We seek the biaxial strain in the (111) plane at which the band gap of LiF (rock salt) comes to 10.09 eV, within 0.01 eV. Each run is a calculation with SCAN in GPAW 26.7.0. Only the settings -0.5, 0, +0.5 and +1 % can be computed.

The first run, at -0.5 %, gives 10.16 eV. With the first run at the edge of the range and its value too high, one side of the range is closed. The next run is at 0 %. Its value is 10.09 eV. This meets the target of 10.09 eV within the tolerance. The search stops after two runs.